## Biaxial strain in the (001) plane and the band gap of YGaN2 (P-4m2)

In this example, runs with PBEsol in Quantum ESPRESSO 7.5 are made at different settings of biaxial strain in the (001) plane until the band gap of YGaN2 (P-4m2) lies within 0.006 eV of 0.433 eV. The admissible settings are -3, -2, -1 and 0 %, and no values between them are computed.

The first run, at 0 %, gives 0.387 eV.

An extreme setting was used first, and the value it produced is below the target. Because no setting lies further out, the search proceeds inward to -1 %, which gives 0.429 eV.

This is within the tolerance, so the search ends.